**Selecting a crystal by band gap from a set of crystals of space group Pmm2**

The task is to pick from 11 crystals of space group Pmm2 the one whose band gap comes within 0.10 eV of 1.12 eV. Calculations with r2SCAN in the unnamed code are run for one candidate at a time. The table below lists, for each candidate, the volume per atom obtained in earlier calculations.

| candidate | volume per atom (Å³) |
|---|---|
| Ga3BAs4 | 20.2 |
| TiAl3 | 16.0 |
| Ga3InN4 | 12.3 |
| HfSi3O8 | 9.7 |
| BaNb | 27.3 |
| GeSn3O8 | 11.3 |
| GaAl3As4 | 22.9 |
| GaIn3P4 | 24.3 |
| Si3Ge | 20.7 |
| GaB3As4 | 15.7 |
| BaZrO3 | 14.9 |

For crystals of space group Pmm2, earlier results indicate that volume per atom and band gap mostly run against each other. A larger volume per atom tends to mean a smaller value of band gap, and we let this steer the search. The first candidate is BaNb, and its band gap comes out as 0.00 eV. Since the result is too low, we choose GaAl3As4, whose volume per atom of 22.9 Å³ is smaller. The calculation gives 1.80 eV. If the last two results are joined by a straight line, the target falls at a volume per atom of about 24.6 Å³. The remaining candidate closest to this is GaIn3P4, with 24.3 Å³, and we find 1.18 eV. We have therefore found the crystal we were looking for, after three runs in total.